Target: a formation energy of -1.65 eV/atom, within 0.09 eV/atom, among 9 crystals of four elements. Calculations are PBEsol in the unnamed code, one candidate per run.

From earlier calculations I already have the volume per atom of each candidate:

```
candidate	volume per atom (Å³)
SrCdOsO4 (I4mm)	13.157
AlCuC2O6 (R-3)	8.998
La2AlGaNi8 (P-6m2)	14.441
Sc2NbSbO8 (Cm)	13.643
In6SbAsP4 (Cm)	27.207
HfPbBi2O6 (Pmm2)	17.017
CaTiAsCl (Pmm2)	22.660
Hf2TaWO8 (Cmm2)	11.970
NaLiCu2O2 (Immm)	13.290
```

Previous results for crystals of four elements link a larger volume per atom with a higher formation energy in most cases, and I choose the next candidate with that in mind. Candidate 1 is In6SbAsP4. Result: -0.17 eV/atom. That is too high, so next is a crystal with a smaller volume per atom: La2AlGaNi8, at 14.441 Å³. It gives -0.41 eV/atom. To bring the value down I chose AlCuC2O6, whose volume per atom of 8.998 Å³ is smaller. Its result is -1.61 eV/atom. Close enough to -1.65 eV/atom. This is the one.